Which of the 15 crystals of three elements has an effective electron mass of 0.576 mₑ, within 0.050 mₑ? We calculate the effective electron mass of one candidate after another with LAK in VASP. The crystal structures had been relaxed beforehand with a different method, r2SCAN.

Each candidate has already had its band gap calculated, and these earlier results are summarised below.

| candidate | band gap (eV) |
|---|---|
| ZnCd7Se8 (P3m1) | 1.451 |
| InAlN2 (Cm) | 1.920 |
| Be4HgTe5 (I-4) | 2.151 |
| NaLiSe2 (P3m1) | 1.039 |
| SiGe3O8 (P2/m) | 3.479 |
| Si5GeN8 (Cc) | 5.235 |
| PbZrO3 (Amm2) | 3.296 |
| AlGa4Sb5 (R3m) | 0.747 |
| LaGaO3 (R-3c) | 4.825 |
| Cd4TeS3 (Cm) | 1.053 |
| Cs3As2I9 (P-3m1) | 1.612 |
| ZrHfO4 (C2/m) | 5.365 |
| Sc5GaN6 (Amm2) | 1.391 |
| SnSiO4 (Pc) | 3.474 |
| MgCd7Se8 (P3m1) | 1.562 |

Since earlier results for crystals of three elements show that a larger band gap mostly comes with a larger effective electron mass, we choose the next candidate with this in mind.

For the first candidate, AlGa4Sb5, the calculation gives 0.048 mₑ.

As this falls short, the next choice is Be4HgTe5, whose band gap of 2.151 eV is larger, and its result is 1.339 mₑ.

Taking the last two results as points on a straight line places the target at a band gap near 1.321 eV. With 1.391 eV, Sc5GaN6 is the nearest remaining candidate. It gives 0.555 mₑ.

We have therefore found the crystal in question and can stop here.